Which of these 10 crystals of space group Pmmm has a heat capacity at 300 K of 23.1 J/(K·mol of atoms), to within 0.1 J/(K·mol of atoms)? We find out by calculating candidates one after another with PBEsol in Quantum ESPRESSO 7.5.

We already have the mean nearest-neighbour distance of every candidate from earlier calculations. The table sums it up.

```
candidate	mean nearest-neighbour distance (Å)
YZrB4	2.08
MgTiB4	1.96
HfTaB4	2.01
YScB4	2.07
TiTaAl2	2.79
MgScB4	2.01
HfAlB4	1.97
HfNbB4	2.01
ScHfB4	2.04
HfTiB4	1.98
```

Within crystals of space group Pmmm, the heat capacity at 300 K is mostly higher when the mean nearest-neighbour distance is larger, based on earlier results. We lean on that here.

Our first run is on HfTaB4, which gives 16.4 J/(K·mol of atoms). Since the value is too low, we try TiTaAl2, which has a larger mean nearest-neighbour distance of 2.79 Å. Result: 23.1 J/(K·mol of atoms). This crystal fits the requirement, which wraps up the search after two runs.